Task: find the pressure at which the volume per atom of SrLa2SnO6 (P2_1/c) reaches 15.47 Å³ within 0.05 Å³, using SevenNet-0 calculations in SevenNet. Runs can be made at 0, 1.5, 3 and 6 GPa only.

The first run, at 0 GPa, gives 16.06 Å³.

Value too high. Since pressure lowers the volume per atom, next: 1.5 GPa, giving 15.76 Å³.

Drawing a straight line through the last two results gives roughly 3.0 GPa. The closest setting, 3 GPa, yields 15.50 Å³.

This is within the tolerance of the target, so the search ends.